Calculations with LAK in VASP are used to identify, among 14 crystals of space group C2/m, a crystal with a band gap of 2.89 eV, within 0.20 eV. Candidates are taken one at a time. Before these calculations, the structures had been relaxed with PBE. For each candidate, the mean atomic mass is known in advance. The values are:

```
candidate,mean atomic mass (u)
Sc3In2N5,43.45
NaZr2BiO6,51.04
Ta3NbC4,85.47
Sr2HfSnO6,56.84
TiO2,26.62
TaFeO4,50.13
Cd2TeSe,107.85
Sr2HfTiO6,49.76
TaAlO4,45.32
In,114.82
ZrTi,69.55
Mg9ZnCd2O12,29.21
Sr2HfRuO6,55.08
Ca4SbPI2,70.86
```

Previous results for crystals of space group C2/m show mean atomic mass and band gap varying in opposite directions in most cases, those with a higher mean atomic mass having a smaller band gap. This was used to direct the search.

Starting with TaFeO4, the calculated value is 1.78 eV. The value falls short of the target. The next candidate therefore has a lower mean atomic mass: Mg9ZnCd2O12, at 29.21 u, which gives 3.30 eV. This result is too high, so a crystal with a higher mean atomic mass is taken next: Sc3In2N5, with 43.45 u. It gives 1.80 eV. The search ended without a result. On the evidence of the computed values and the rule that guided the selection, the sought crystal would have a mean atomic mass between 29.21 u and 43.45 u, but none of the remaining untried candidates falls within that range. The closest value obtained was that of Mg9ZnCd2O12, at 3.30 eV.